At which share of Al replaced by Sc does the volume per atom of GaAlP2 (P-4m2) reach 20.294 Å³, within 0.100 Å³? Answered by PBEsol calculations in ABINIT 10.8.3. Choice of setting is restricted to 0, 25, 50, 75 and 100 %.

The first setting, 25 %, gives 20.963 Å³.
Above target, direction unknown. Second run at 75 %: 22.137 Å³.
Wrong way. Going to the other side, at 0 %: 20.355 Å³.
The target of 20.294 Å³ is met within tolerance, so the search stops here.